The task is to find, among 12 crystals of three elements, a crystal with a volume per atom of 24.69 Å³, give or take 0.90 Å³. Calculations with PET-OMat-S, carried out in UPET, are made for one candidate after another.

The mean atomic mass is already known for every candidate, and the table below lists it.

| candidate | structure | mean atomic mass (u) |
|---|---|---|
| InAuTe2 | R3m | 141.7 |
| CoSnO3 | R-3 | 45.1 |
| Sr2MnO3 | Immm | 46.4 |
| NbNiCu2 | F-43m | 69.7 |
| GeSn2Pb | P-4m2 | 129.3 |
| NdPt2Si2 | I4/mmm | 118.1 |
| Ce2HfO6 | P-3m1 | 61.6 |
| HfSiGe2 | P3m1 | 88.0 |
| HfRuP | P-62m | 103.5 |
| Sc4AlRu3 | Im-3m | 63.8 |
| SrSnO3 | Imma | 50.9 |
| Mg2SbN3 | Cmc2_1 | 35.4 |

The choice of candidates is guided by what earlier results show for crystals of three elements, namely that those with a higher mean atomic mass mostly have a larger volume per atom.

1. We start with SrSnO3, for which the calculation gives 13.79 Å³.
2. Because the last value is too low, the next candidate should have a higher mean atomic mass. HfSiGe2, at 88.0 u, is chosen and yields 25.05 Å³.

This crystal is therefore the one the search was looking for.